At which pressure does the lattice parameter a of TiTaC2 (P4/mmm) reach 3.092 Å, within 0.003 Å? Calculations with PBEsol in VASP are used to answer this. Calculations are available at 0, 5, 10 and 15 GPa and at no other settings.

At 0 GPa, the starting point, the result is 3.101 Å.

The value so far is too high. Since pressure usually shortens the lattice parameters, the next setting is 5 GPa, which gives 3.085 Å. Between 0 GPa and 5 GPa, two adjacent settings, the target of 3.092 Å is passed, but both results miss it by more than the tolerance. Of these, 5 GPa comes nearest, at 3.085 Å. Linear interpolation places the target at about 2.8 GPa.